For ScAlIn2O6 (R3), the aim is a band gap of 2.374 eV, within 0.020 eV, by adjusting the biaxial strain in the (10-10) plane. Each run is calculated with PBEsol in CP2K 2026.2. The calculations start from structures relaxed earlier with r2SCAN. No settings other than -1.2, 0, +1.2 and +2.4 % were accessible to the calculations.

The search starts at +2.4 %, which gives 2.314 eV.

The value from the first run, made at an extreme setting, lies below the target. With the search thus confined to one side, +1.2 % follows and gives 2.411 eV. The target of 2.374 eV lies between the results for the neighbouring settings +1.2 % and +2.4 %, yet neither comes within the tolerance. The closer is +1.2 %, with 2.411 eV, and a straight line between the two results reaches the target at about +1.7 %.